Selecting from crystals that contain arsenic by minimum optical phonon frequency

We search 14 crystals that contain arsenic for one with a minimum optical phonon frequency of 44 cm⁻¹ (to within 3 cm⁻¹), calculating candidates one by one with r2SCAN in VASP 6.6.1.

We start from the bulk modulus of the candidates, as found in earlier calculations.

```
candidate  structure  bulk modulus (GPa)
B2SbAs           R3m                 119
AlInSbAs        P3m1                  57
AlIn2AsP2      I-4m2                  72
InAs       NiAs type                  70
Ga4As3P        P-43m                  76
Ga3Sb2As        Imm2                  59
Ga3SbAsP          Cm                  70
Al3As2P         P3m1                  81
B2SbAs         P-4m2                 119
TaAs          I4_1md                 188
Cu3AsSe4       P-43m                  69
CdGeAs2        I-42d                  61
InBAs2         P-4m2                  83
Ga3AsP2         Imm2                  84
```

Earlier results for crystals that contain arsenic show that those with a higher bulk modulus mostly have a higher minimum optical phonon frequency, which guides our choice among them.

1. The first result, for Ga3SbAsP, is 67 cm⁻¹.
2. The result is above the target. Next is AlInSbAs, with a lower bulk modulus of 57 GPa, giving 46 cm⁻¹.

With this result the crystal meets the target of 44 cm⁻¹, and we stop after two runs.